Which of 13 crystals that contain aluminium has a formation energy of -0.60 eV/atom, within 0.10 eV/atom? To answer this, I calculated the formation energy of one candidate after another with PBE in the unnamed plane-wave code.

The mean atomic mass of each candidate is already known and is listed in the following table.

| candidate | structure | mean atomic mass (u) |
|---|---|---|
| Al3Ga2InN6 | P1 | 35 |
| Al2CuAg | P2/m | 56 |
| AlSn | R-3m | 73 |
| Sc2AlN3 | R3 | 26 |
| YScAl2O6 | P2_1/c | 28 |
| ScAl2GaO6 | P2_1/c | 26 |
| AlGa2As2N | Pm | 55 |
| AlGa4InAs6 | C222 | 73 |
| Al2GaInAsP3 | Cm | 51 |
| AlGa4N5 | I-4m2 | 38 |
| Ti2AlC | P6_3/mmc | 34 |
| YAl3Ga2N6 | Cm | 33 |
| Zr4Al3Ga | Pmmm | 64 |

For crystals that contain aluminium, earlier calculations show that the formation energy mostly rises with the mean atomic mass: a higher mean atomic mass usually comes with a higher formation energy. This guided my choice.

For the first candidate, Zr4Al3Ga, the calculation gives -0.46 eV/atom. Because this is too high, I picked Al2CuAg next, with a lower mean atomic mass (56 u). The calculation yields -0.05 eV/atom. The result for Al2CuAg moved away from the target, contrary to the rule of thumb, so the mean atomic mass is clearly not the only factor. I continued the search from here. Since the result exceeds the target, the next candidate has a lower mean atomic mass. I took AlGa4N5 (38 u) and obtained -0.62 eV/atom. With this result, the crystal meets the target value -0.60 eV/atom, and no further candidates were needed.